Which of 9 crystals of space group Cmmm that contain oxygen has a density of 5.826 g/cm³, within 0.090 g/cm³? The density is calculated with r2SCAN+rVV10 in VASP, one candidate at a time. Each candidate's mean atomic mass is already available. Here they are.

| candidate | mean atomic mass (u) |
|---|---|
| GeSnO4 | 43 |
| Mg3ZnO4 | 25 |
| Ge3SnO8 | 39 |
| HfGe3O8 | 44 |
| ZrSnO4 | 46 |
| Zr2TiPb3O9 | 66 |
| BaSrHf2O6 | 68 |
| SnSiO4 | 35 |
| SiGe3O8 | 31 |

Among crystals of space group Cmmm that contain oxygen, a higher mean atomic mass has mostly gone with a higher density in earlier results. That is used here to pick candidates.

For the first candidate, HfGe3O8, the calculated density is 7.171 g/cm³. The result is above the target. Moving to a lower mean atomic mass, we try Mg3ZnO4 (25 u), which gives 4.512 g/cm³. Using a linear estimate, a mean atomic mass of about 34 u should hit the target. The best match left is SnSiO4, with 35 u, and its result is 5.943 g/cm³. A linear estimate from the last two results points to a mean atomic mass of about 34 u. The closest remaining candidate is SiGe3O8 (31 u), which gives 5.776 g/cm³. This crystal fits the target, and the search ends here.